Calculations with PBEsol in the unnamed code are used to determine the pressure at which the density of ZrHfSi2O8 (I-4m2) equals 6.08 g/cm³, within 0.01 g/cm³. The settings at which a calculation may be performed are restricted to 0, 3, 6 and 12 GPa.

A starting value of 5.87 g/cm³ is obtained at 3 GPa.

It is known that pressure raises the density. With the current value too low, the setting is therefore moved to 6 GPa, and 5.95 g/cm³ is obtained.

Drawing a straight line through the two most recent results places the target at about 10.9 GPa. The calculation is carried out at 12 GPa, the setting closest to this, giving 6.08 g/cm³.

The target of 6.08 g/cm³ is thus met within the tolerance, and the search is complete after three runs.